### Locating the pressure at which NiAu3 (Cu3Au type) reached the desired volume per atom

For NiAu3 (Cu3Au type), the aim was to find the pressure at which the volume per atom came to 15.249 Å³, to within 0.030 Å³. This was done by calculations with EAM, using LAMMPS. Calculations could be performed at 0, 2, 4, 6 and 8 GPa, and at these settings alone.

Starting at 0 GPa, the calculation gave 15.592 Å³.

The current result was too high. As pressure lowers the volume per atom, the setting was moved to 2 GPa, where the value came out at 15.407 Å³.

A straight line through the last two runs reached the target at about 3.7 GPa. The nearest available setting was 4 GPa, which gave 15.230 Å³.

This result met the target of 15.249 Å³ within the tolerance, which ended the search after three runs.

The complete record of runs, in the order in which they were made, is given in the following table.

```
pressure (GPa)  volume per atom (Å³)
0                             15.592
2                             15.407
4                             15.230
```